Finding a crystal of the right electron affinity among films with (11-20) faces that contain arsenic

The task is to find which of 9 films with (11-20) faces that contain arsenic has an electron affinity of 4.13 eV, within 0.02 eV. The electron affinity is calculated for one candidate at a time, with PBEsol in VASP.

Earlier calculations provide the band gap for each of the candidates, which we collect in the table below.

| candidate | crystal structure | film | band gap (eV) |
|---|---|---|---|
| GaBSbAs(11-20) | R3m | 7.7 Å | 0.531 |
| Al3In2As3P2(11-20) | R3m | 4.1 Å | 1.835 |
| Al3GaBiAs3(11-20) | R3m | 8.3 Å | 0.688 |
| AlGa4As3P2(11-20) | R3m | 7.9 Å | 1.003 |
| Cd2AsBr(11-20) | P3m1 | 4.4 Å | 1.907 |
| Al3Sb2As(11-20) | P3m1 | 8.5 Å | 0.727 |
| Al2In3Sb4As(11-20) | R3m | 8.9 Å | 0.778 |
| PdAs2O6(11-20) | P-31m | 4.9 Å | 1.632 |
| AlGaSbAs(11-20) | R3m | 12.6 Å | 0.614 |

Among films with (11-20) faces that contain arsenic, a larger band gap has mostly gone together with a smaller electron affinity in earlier results. This trend, which we apply only within films with (11-20) faces that contain arsenic, guides our choice.

The first candidate is Cd2AsBr(11-20), whose electron affinity comes out at 3.68 eV. Since the result is below the target, we turn to a crystal with a smaller band gap, namely PdAs2O6(11-20) (1.632 eV). It gives 5.79 eV. A linear estimate based on the last two results gives a band gap of about 1.848 eV, and Al3In2As3P2(11-20), with 1.835 eV, is closest among the remaining candidates. Its result is 3.75 eV. After three runs, the search stops without finding the crystal it was meant to find. The rule behind the search and the values obtained so far place the wanted band gap between 1.632 eV and 1.835 eV, but no remaining candidate has a band gap in that range. Of the crystals computed, Al3In2As3P2(11-20) came closest, with 3.75 eV.